To locate the biaxial strain in the (001) plane giving a density of 15.22 g/cm³ (within 0.03 g/cm³) for FeNiPt2 (P4/mmm), a series of PET-OMat-S calculations was run in UPET 0.3.1. The grid of settings comprised -1.5, -0.75, 0, +0.75 and +1.5 % only.

At 0 %, the initial calculation yielded 15.33 g/cm³. The run so far had given a value that was too high. The next setting, +1.5 %, was taken on the side indicated because stretching a crystal usually lowers its density. It yielded 15.15 g/cm³. A straight line through the last two runs reached the target at about +0.92 %. The nearest available setting was +0.75 %, which gave 15.23 g/cm³. The result met the target of 15.22 g/cm³ within the tolerance, so no further runs were made.